The density of Na3VAs2Cl2 (Fmm2) as a function of pressure: locating a target value

We want to find the pressure at which Na3VAs2Cl2 (Fmm2) has a density of 2.889 g/cm³, to within 0.030 g/cm³. The calculations are done with PBE in GPAW 26.7.0. For this question, only the settings 0, 0.5, 1 and 2 GPa are open to us in the runs.

We begin with 2 GPa, which yields 3.055 g/cm³. Known from physics: pressure raises the density. With the current value too high, the search moves to 1 GPa and obtains 2.937 g/cm³. A straight line through the two latest points gives about 0.59 GPa. We run the nearest available setting, 0.5 GPa, and get 2.871 g/cm³. With this, the target of 2.889 g/cm³ is met within the tolerance, and the search stops.